**Screening films with (110) faces that contain tellurium for a target electron affinity**

Among 12 films with (110) faces that contain tellurium, which reaches an electron affinity of 3.050 eV to within 0.060 eV? GPAW calculations with HSE06@PBE, one candidate at a time, will tell. Relaxation of the structures had been done earlier, with PBE. Table: band gap of each candidate, from earlier calculations.

| candidate | crystal structure | film | band gap (eV) |
|---|---|---|---|
| ZnTe(110) | zinc blende | 6.5 Å | 2.42 |
| MgTe(110) | zinc blende | 9.2 Å | 3.30 |
| CsKTe3(110) | Cmc2_1 | 6.9 Å | 1.82 |
| HfGeTe4(110) | Cmc2_1 | 7.7 Å | 0.98 |
| AgInTe2(110) | I-42d | 4.6 Å | 2.21 |
| Hg3Te2Se(110) | – | 14 Å, Se at the surface | 0.50 |
| Cd7Te2S5(110) | – | 15 Å, Te at the surface | 1.33 |
| Na2Li4Te3(110) | – | 8 Å, Li at the surface | 2.80 |
| Cd2TeSe(110) | – | 9 Å, Se at the surface | 1.72 |
| CdTe(110) | zinc blende | 14.0 Å | 1.77 |
| Pb2TeS(110) | P4/mmm | 12.6 Å | 0.97 |
| Li2Te(110) | antifluorite | 11.5 Å | 3.33 |

The band gap serves as a guide here, since earlier results for films with (110) faces that contain tellurium show that a larger band gap mostly comes with a smaller electron affinity. Starting with Cd2TeSe(110), the electron affinity comes out at 4.207 eV. Since that is too high, MgTe(110), with a larger band gap of 3.30 eV, is next. Result: 3.033 eV. This is the crystal that was looked for. Total: two runs.